In this part we want to find the pressure at which the volume per atom of Cs2SnPbBr3Cl3 (Pm) reaches 37.3 Å³, within 0.5 Å³. To answer this we ran calculations with PBE in VASP. Only the settings 0, 1.5, 3 and 4.5 GPa were possible for the runs.

The first run, at 0 GPa, gives 38.5 Å³.

Since pressure lowers the volume per atom and our value was too high, it made sense to try 1.5 GPa next. That run gave 35.9 Å³.

In the end no setting worked. The settings 0 GPa and 1.5 GPa are neighbours, and 37.3 Å³ falls between their results, yet both miss the tolerance. The nearest is 0 GPa, giving 38.5 Å³, and a linear interpolation puts the target at roughly 0.7 GPa.